This section describes a search for the biaxial strain in the (110) plane that brings the band gap of AlN (rock salt) to 3.5 eV, within 0.1 eV. All runs use PBE in SIESTA. Runs can be carried out at -4.5, -3, -1.5 and 0 % only.

At 0 %, the starting point, the calculation returns 4.4 eV. At the extreme setting used first, the computed value is too high. The remaining settings lie on a single side, and −3 % is taken next. It gives 4.0 eV. The direction of the last step was correct, though the target was not yet reached. A run at −4.5 %, further along, yields 3.5 eV. This is sufficiently close to 3.5 eV, and the search concludes at this point.